Strain along [0001] under uniaxial stress and the uniaxial stress of NbW3S8 (P-6m2)

We seek the strain along [0001] under uniaxial stress at which NbW3S8 (P-6m2) has a uniaxial stress of 0.673 GPa, within 0.100 GPa. The answer comes from PBE+D3(BJ) calculations in GPAW. Only the settings -2, -1, +1 and +2 % are available for runs.

At −1 %, the first run yields −0.757 GPa. A value that is too low calls for a change of setting. Since more stretching needs more tensile stress, the change went toward +2 %. This gave 1.155 GPa. The last two runs suggest, on a straight line, about +1.2 %. So the next run is at +1 %, the nearest setting. It gives 0.630 GPa. The value falls within the tolerance. The search took three runs in all.